Calculations with PET-OMat-S in UPET determine at which biaxial strain in the (0001) plane the volume per atom of Ba3C (P6_3/mcm) reaches 48.08 Å³, to within 0.09 Å³. No setting other than -1, -0.5, 0, +0.5 and +1 % can be run.

A first calculation at +1 % returns 48.51 Å³. It is known that stretching a crystal usually gives it more volume. The value so far is too high, so the search continues with 0 %, which yields 47.61 Å³. A straight line through the last two runs reaches the target at about +0.52 %. The nearest available setting, +0.5 %, gives 48.04 Å³. This matches the target within the tolerance. The search ends here, after three runs.